The question addressed here is which of 11 crystals that contain oxygen reaches a minimum direct gap of 5.17 eV, allowing a deviation of 0.20 eV. Candidates were calculated singly with RPBE in Quantum ESPRESSO 7.5. All calculations start from structures relaxed with LDA.

The known mean atomic masses of the candidates are as follows.

\begin{tabular}{lrr}
\hline
candidate & structure & mean atomic mass (u) \\
\hline
ZrTi3O8 & C2/m & 30.23 \\
Ba2HfTiO6 & Amm2 & 59.70 \\
Ba2ZrTiO6 & Amm2 & 50.97 \\
HfTiO4 & I-4m2 & 48.39 \\
MgSiO3 & Pbcn & 20.08 \\
ScGaIn2O6 & R3 & 44.03 \\
Ba2TiSnO6 & Amm2 & 53.72 \\
MgSiO3 & Pnma & 20.08 \\
MgSiO3 & C2/c & 20.08 \\
Ba2TiPbO6 & Amm2 & 62.57 \\
La2TiRuO6 & Fm-3m & 52.28 \\
\hline
\end{tabular}

Among crystals that contain oxygen, a higher mean atomic mass has in earlier results mostly gone together with a smaller minimum direct gap, and the search makes use of this.

The first candidate is Ba2TiPbO6, whose minimum direct gap comes out as 1.41 eV.

To raise the result, a candidate with a lower mean atomic mass is needed. ZrTi3O8, at 30.23 u, gives 2.09 eV.

The value lies below the target. MgSiO3 (Pbcn), whose mean atomic mass is lower at 20.08 u, is therefore calculated next and gives 5.21 eV.

The result falls within the tolerance, so this crystal is the one that was looked for, and the search ends after three runs.